## Tuning the uniaxial stress of Ag2O (CdI2 type) by strain along [11-20] under uniaxial stress

Target: a uniaxial stress of -0.5 GPa for Ag2O (CdI2 type), within 0.1 GPa. Setting varied: strain along [11-20] under uniaxial stress. Method: PET-MAD-S 1.6 in UPET. The data set covers -2, -1, +1 and +2 % and no other settings.

We start at +1 %. This gives 0.5 GPa. The value so far is too high. Since more stretching needs more tensile stress, the next run uses -1 %. It gives -0.5 GPa. This is within the tolerance. The search ends here.